## Effective hole mass of MoSeS (single layer) tuned by biaxial strain in its plane

Aim of this series: the biaxial strain in its plane giving MoSeS (single layer) an effective hole mass of 2.0 mₑ within 0.1 mₑ, found from runs with r2SCAN in the unnamed plane-wave code. We could run the calculations at 0, +1, +2 and +3 %, and at no other settings.

First run at 0 %: 3.4 mₑ. The result of the first run, made at an end of the range of settings, was too high. That left only the settings on one side. +2 % was tried next and gave 2.1 mₑ. This result was close enough to the target of 2.0 mₑ, within the tolerance, and the search was finished.